At which pressure does the longitudinal speed of sound of TiRu (CsCl type) reach 6.80 km/s, within 0.02 km/s? Calculations with PBEsol in VASP answer this. Calculations are available only at the following settings: 0, 3, 6 and 9 GPa.

The search begins at 0 GPa, where the result is 6.69 km/s.

Since the first run already sat at one end of the range of settings and its value was too low, the remaining candidates all lie on one side of it. Of these, 3 GPa comes next, and it gives 6.80 km/s. This lies close enough to the target, and we stop here.